At which pressure does the shortest interatomic distance of Rh (fcc) reach 2.679 Å, within 0.001 Å? We answer this with PBEsol calculations in the unnamed plane-wave code. You can only run the calculation at the following settings: -2, -1, 0, 0.3, 0.7, 1.5, 3, 5, 7.5 and 10 GPa.

Our first run is at 0 GPa. The result is 2.673 Å.

At this point the result is too low, and pressure usually brings the atoms closer together. The search therefore continues with -2 GPa, which yields 2.679 Å. This is within the tolerance, so the search ends here.